The target is a bulk modulus of 90 GPa, within 7 GPa. There are 11 crystals of space group R-3m that contain oxygen to choose from. Each is calculated in turn with SevenNet-0 in SevenNet. We start from known values of the volume per atom. Earlier calculations give them for all candidates, as listed below.

| candidate | volume per atom (Å³) |
|---|---|
| KSbO2 | 16.97 |
| Rb2ZnSeSO6 | 15.90 |
| Ba2Pt3O8 | 16.04 |
| Zr3NbO8 | 11.20 |
| Sn4BiSb3O14 | 13.72 |
| Hf4C3O | 12.35 |
| Cr3FeCo2O8 | 10.96 |
| KBiO2 | 18.03 |
| Sn4Bi3SbO14 | 13.94 |
| K2ZnS2O6 | 14.23 |
| KAsO2 | 14.42 |

We choose candidates using a trend in earlier results for crystals of space group R-3m that contain oxygen. In these, the bulk modulus is mostly lower when the volume per atom is larger.

KBiO2 is the first candidate. It gives 57 GPa.

Since the value is too low, we move to a smaller volume per atom. The candidate is KSbO2 (16.97 Å³), which gives 54 GPa.

The result for KSbO2 moved away from the target, against the rule of thumb. So the volume per atom is not all that counts. The search goes on. Since the value is too low, we move to a smaller volume per atom. The candidate is Rb2ZnSeSO6 (15.90 Å³), which gives 44 GPa.

The result for Rb2ZnSeSO6 went the wrong way. The volume per atom is clearly not the only factor. The search goes on. Since the value is too low, we move to a smaller volume per atom. The candidate is KAsO2 (14.42 Å³), which gives 91 GPa.

This matches the target of 90 GPa. The search stops with this crystal.